I want to find which of 10 crystals of space group Pmm2 has a minimum direct gap of 1.02 eV, within 0.09 eV. I calculate the minimum direct gap for one candidate at a time with optB88-vdW in CP2K.

The volume per atom for every candidate is known from previous runs. Here they are:

| candidate | volume per atom (Å³) |
|---|---|
| AlB3As2N2 | 14.146 |
| AlGaSbP | 25.303 |
| AlB7P8 | 17.276 |
| WMo3Se8 | 21.427 |
| AlB7N8 | 9.626 |
| Ti2BrN2Cl | 17.611 |
| AlB7Sb8 | 25.028 |
| RbLiTa2O6 | 12.820 |
| AlB3P2N2 | 13.504 |
| Hf2BrN2Cl | 19.932 |

Earlier results for crystals of space group Pmm2 show that those with a larger volume per atom mostly have a smaller minimum direct gap. I use this to choose the next candidate. For AlB3P2N2, the first candidate, the result is 1.50 eV. That is too high, so next is a crystal with a larger volume per atom: AlB7P8, at 17.276 Å³. It gives 0.66 eV. The linear estimate from the last two results is a volume per atom of about 15.659 Å³. The closest remaining candidate is AlB3As2N2, at 14.146 Å³, which gives 1.08 eV. That matches 1.02 eV within tolerance, so I have my crystal.